The goal is a density of states near the Fermi level of 0.455 states/eV per atom, within 0.020 states/eV per atom, for InAg3Au (Cm), and the setting we vary is the share of Ag replaced by Pd. All runs use PBE in VASP. Structure relaxation was done separately with PBEsol before the calculations shown here. The calculations can only be carried out at 0, 16.7, 50, 83.3 and 100 %, so the answer has to come from among these settings.

Starting from 100 %, the result is 0.590 states/eV per atom. The first run used the setting at the very end of the range, and its result came out too high. That leaves only the settings on one side of it, so the next run used 50 %, which gave 0.322 states/eV per atom. A straight line through the last two runs reaches the target at about 75 %. The nearest available setting is 83.3 %, and it gives 0.452 states/eV per atom. This lies within the tolerance of the target, so the search ends here, after three runs.

For reference, all of these runs are collected here in the order in which they were made.

```
share replaced (%)  DOS within 0.4 eV of the Fermi level (states/eV per atom)
100                                                                     0.590
50                                                                      0.322
83.3                                                                    0.452
```